# In search of the right pressure: the Fermi velocity of Re (hcp)

For Re (hcp), I searched for the pressure that sets its Fermi velocity to 5.883 ×10⁵ m/s, within 0.010 ×10⁵ m/s, using r2SCAN in GPAW. Only the following settings could be computed: 0, 2.5, 5 and 10 GPa.

At 0 GPa, the result is 5.695 ×10⁵ m/s.

Because I had started at an extreme setting and fallen short, there was only one direction left to go. I moved to 5 GPa and obtained 5.791 ×10⁵ m/s.

A straight line through the last two runs reaches the target at about 9.8 GPa. The nearest setting available is 10 GPa, and it gives 5.886 ×10⁵ m/s.

This falls within the tolerance, and I stopped there.